# Screening crystals that contain zinc for a target band gap

Out of 9 crystals that contain zinc, I want one whose band gap comes to 1.583 eV within 0.050 eV. The calculations use rSCAN in VASP 6.6.1, and I do them for one candidate at a time. The crystal structures were relaxed beforehand with HSE06. Known values of the mean atomic mass for all candidates:

```
candidate              mean atomic mass (u)
ZnSnAs2 (I-42d)                          83
Zn2SnO4 (Cmmm)                           45
Zn2PbO4 (Cmmm)                           57
ZnSe (P6_222)                            72
Zn2SiSnP4 (I-4)                          50
Zn2Cu4SiGeS8 (C2)                        46
ZnAl4As4Se (R3m)                         55
ZnSnP2 (I-42d)                           62
ZnCd2Se3 (I2_12_12_1)                    88
```

Earlier results for crystals that contain zinc show that those with a higher mean atomic mass mostly have a smaller band gap. This relation guides the choice among the candidates.

I began with ZnSe. Its band gap comes out as 1.169 eV. Below the target, so next comes ZnSnP2, whose mean atomic mass is lower at 62 u. It gives 1.252 eV. That is too low, so the next candidate should have a lower mean atomic mass. I chose Zn2SiSnP4, whose mean atomic mass is 50 u. It gives 1.567 eV. That matches the target of 1.583 eV, and the search ends after three runs.